Which of 9 films that contain rubidium has a surface energy of 0.214 J/m², within 0.020 J/m²? Calculations with MACE-MPA-0 in MACE 0.3.16, one candidate at a time, can find out.

For every candidate, the mean nearest-neighbour distance is known from previous calculations:

| candidate | crystal structure | film | mean nearest-neighbour distance (Å) |
|---|---|---|---|
| CsRbSnBr6(110) | F-43m | 11.8 Å | 2.895 |
| RbKIBr(110) | P4/mmm | 13.8 Å | 3.503 |
| RbZrFeAs2(100) | I-4m2 | 8.4 Å | 2.700 |
| RbAlO2(100) | Pna2_1 | 8.5 Å | 2.014 |
| RbAu(110) | CsCl type | 17.8 Å | 3.542 |
| RbLuSe2(11-20) | R-3m | 8.3 Å | 2.900 |
| RbPb2AsBr2(11-20) | P-6m2 | 8.6 Å | 3.097 |
| Rb2Se(110) | antifluorite | 23.0 Å | 3.472 |
| Rb4PdPtC4(11-20) | P-3m1 | 8.0 Å | 2.110 |

Among films that contain rubidium, a larger mean nearest-neighbour distance has mostly gone together with a lower surface energy in earlier results, and that pattern guides the search. Starting with Rb4PdPtC4(11-20), the calculation gives 0.371 J/m². Above the target, then. Next in line is RbZrFeAs2(100), chosen for its larger mean nearest-neighbour distance of 2.700 Å, and it gives 0.706 J/m². The rule of thumb fails for RbZrFeAs2(100), whose result moves away from the target. Something besides mean nearest-neighbour distance matters, so more candidates follow. Since the value is above the target, RbAu(110) follows, its mean nearest-neighbour distance of 3.542 Å being larger. It returns 0.171 J/m². Joining the last two results with a straight line points to a mean nearest-neighbour distance of roughly 3.474 Å. That makes Rb2Se(110), with 3.472 Å, the next choice. It returns 0.205 J/m². This is the crystal the search was looking for, found after four runs.